## Identifying a crystal with a prescribed shear modulus among crystals of the WC type

The goal was to identify which of 10 crystals of the WC type has a shear modulus of 255.6 GPa to within 8.0 GPa. For this purpose, the shear modulus was calculated with PBEsol in SIESTA 5.4.2, one candidate after another.

Earlier calculations provide the volume per atom for each candidate, and these values are collected in the following table.

\begin{tabular}{lr}
\hline
candidate & volume per atom (Å³) \\
\hline
WGe & 15.801 \\
NbN & 10.719 \\
AuPt & 16.149 \\
WP & 14.369 \\
WSi & 14.763 \\
InP & 21.488 \\
NbP & 15.654 \\
TaN & 10.655 \\
WC & 10.355 \\
TaP & 15.489 \\
\hline
\end{tabular}

Since earlier results for crystals of the WC type show that a lower shear modulus is mostly found where the volume per atom is larger, the search was directed accordingly. The first candidate, NbN, gives a shear modulus of 228.6 GPa. This is below the target, so we turned to a crystal with a smaller volume per atom, namely WC (10.355 Å³), which gives 296.4 GPa. This is above the target, so we turned to a crystal with a larger volume per atom, namely TaN (10.655 Å³), which gives 256.7 GPa. The search concludes with TaN, whose value of 256.7 GPa lies within the tolerance, after three runs.